# Finding a crystal with a chosen minimum direct gap among crystals of four elements

The task is to find, among 9 crystals of four elements, one whose minimum direct gap is 3.84 eV to within 0.10 eV. Each candidate is calculated in turn with HSE06@PBE in GPAW 26.7.0. The atomic positions and cell shapes come from an earlier relaxation with PBE.

For each candidate, the mean atomic mass is known in advance. It is listed here.

| candidate | structure | mean atomic mass (u) |
|---|---|---|
| ZrCdSeC | P3m1 | 73.65 |
| BaSrSb4O12 | P2/m | 50.22 |
| RbKCd2F6 | Fm-3m | 46.34 |
| CaSnB2O6 | R-3 | 27.64 |
| CsTlICl | P4mm | 124.91 |
| Mg3ZnSe2S2 | I4/mmm | 45.04 |
| SiGePbN4 | Pm | 51.99 |
| Ba2SnPbO6 | C2/m | 69.66 |
| Ba3ZnP2S | P4/mmm | 81.63 |

We can be guided by a trend seen before in crystals of four elements: those with a higher mean atomic mass mostly have a smaller minimum direct gap. For the first candidate, CaSnB2O6, we obtain a minimum direct gap of 5.89 eV. Too high. We therefore choose Ba2SnPbO6, whose mean atomic mass is higher (69.66 u), and find 1.00 eV. Drawing a straight line through the last two points, we expect the target near a mean atomic mass of 45.26 u. The closest remaining candidate is Mg3ZnSe2S2, at 45.04 u, which yields 2.02 eV. Let us take stock. The rule behind the search, applied to the results we have, says the wanted crystal should have a mean atomic mass from 27.64 u to 45.04 u. Checking the untried candidates shows that none has a value there. The search therefore finishes without a match, and the closest result is still Mg3ZnSe2S2's, at 2.02 eV.